The question is which of 15 films with (110) faces that contain copper has a work function of 4.54 eV, within 0.03 eV. We calculate the work function one candidate at a time with PBEsol in Quantum ESPRESSO 7.5.

For each candidate, the mean nearest-neighbour distance from earlier calculations is listed below.

```
candidate       crystal structure                     film  mean nearest-neighbour distance (Å)
ZnNi2Cu(110)              Heusler                    4.0 Å                                2.407
Ni3Cu2(110)                I4/mmm                    7.0 Å                                2.409
Al4Cu3Pt2(110)                  –  12 Å, Pt at the surface                                2.438
CuSn4(110)                   Ccce                   11.1 Å                                2.656
Ti2CuAg(110)                 P4mm                    8.9 Å                                2.595
ScInCu2(110)              Heusler                    6.7 Å                                2.703
FeCu3(110)                      –  10 Å, Fe at the surface                                2.488
Ti2CuAu(110)                 P4mm                    9.0 Å                                2.590
NiCu5(110)                 P4/mmm                    5.3 Å                                2.461
AlCoCuW(110)                 P4mm                    7.9 Å                                2.441
TiCu2AgW(110)                I4mm                    3.8 Å                                2.529
Al2CoCu(110)               P4/mmm                    8.0 Å                                2.430
Al2Cu(110)           antifluorite                    6.1 Å                                2.466
Al2NiCu(110)               P4/mmm                    6.2 Å                                2.464
Al4In2Cu3(110)                  –  12 Å, In at the surface                                2.483
```

Earlier results for films with (110) faces that contain copper show that a larger mean nearest-neighbour distance mostly goes with a smaller work function. We use that to guide the choice.

The first candidate is Al4In2Cu3(110), and its work function comes out at 4.31 eV. That is too low, so we move to a crystal with a smaller mean nearest-neighbour distance: Ni3Cu2(110), at 2.409 Å. It gives 4.91 eV. From the last two runs, a linear estimate suggests a mean nearest-neighbour distance near 2.455 Å. NiCu5(110) is closest among the rest at 2.461 Å, and it comes out at 4.84 eV. Too high. Next is Al2Cu(110), whose mean nearest-neighbour distance is larger at 2.466 Å, and it gives 4.55 eV. That matches the target of 4.54 eV, and the search ends with this crystal.